The target is a mean nearest-neighbour distance of 2.064 Å, within 0.050 Å. There are 14 crystals that contain indium to choose from. Each is calculated in turn with SevenNet-l3i5 in SevenNet 0.13.0.

The following table lists the candidates with their mean atomic mass, known beforehand.

| candidate | mean atomic mass (u) |
|---|---|
| Ga2InBiO6 (R3) | 55.9 |
| AlGa2In2As5 (R3m) | 77.1 |
| InRePb2O6 (Fm-3m) | 81.1 |
| Al2InCuO4 (P-6m2) | 37.0 |
| Ga3InO6 (R32) | 42.0 |
| InSn (C2/m) | 116.8 |
| GaInSe3 (R-3c) | 84.3 |
| LaScIn6 (P4/mmm) | 109.1 |
| GaIn4AsP4 (Cm) | 72.8 |
| In2SnTe (I-42d) | 119.0 |
| InCoAu2Sn (P3m1) | 137.3 |
| AlInO3 (Cc) | 38.0 |
| Ga4In2Sb5P (Pm) | 95.7 |
| NaInS2 (Pna2_1) | 50.5 |

Among crystals that contain indium, a higher mean atomic mass mostly goes with a larger mean nearest-neighbour distance. This follows from earlier results and guides the search.

1. First, AlInO3 is calculated. The result is 1.840 Å.
2. The result is below the target. The next choice is Ga2InBiO6, with a higher mean atomic mass of 55.9 u. It gives 2.045 Å.

The result is close enough to the target of 2.064 Å. This crystal is the answer, found after two runs.